**Finding the biaxial strain in the (100) plane at which Al3GaSb3As (Cm) reaches the wanted minimum direct gap**

This report tracks a search for the biaxial strain in the (100) plane that brings the minimum direct gap of Al3GaSb3As (Cm) to 0.179 eV within 0.020 eV, using LDA in SIESTA. At present, runs can be done only at -2, -1, 0, +1 and +2 %.

Run 1 at +1 % gives 0.377 eV.

The value is too high, but a single run cannot tell which way to move. At +2 % we get 0.192 eV.

This is close enough to the target, and the search ends after two runs.